**Finding the right strain along [0001] under uniaxial stress for a chosen volume per atom in ZrTiGe2O6 (R3m)**

For ZrTiGe2O6 (R3m), the aim is a volume per atom of 13.98 Å³, within 0.02 Å³. The question is what strain along [0001] under uniaxial stress gets there, and SevenNet-0 calculations in SevenNet answer it. Runs are possible at -2.4, -1.2, 0, +1.2 and +2.4 %, and at no other settings.

The first run, at +2.4 %, gives 14.05 Å³.

It is well established that stretching a crystal usually gives it more volume. Given that the current value is too high, +1.2 % is the natural next choice, and it yields 13.94 Å³.

The two neighbouring settings +1.2 % and +2.4 % straddle the target of 13.98 Å³, but neither result is close enough to count. The smaller miss belongs to +1.2 %, with 13.94 Å³. Joining the two results with a straight line puts the target at about +1.6 %.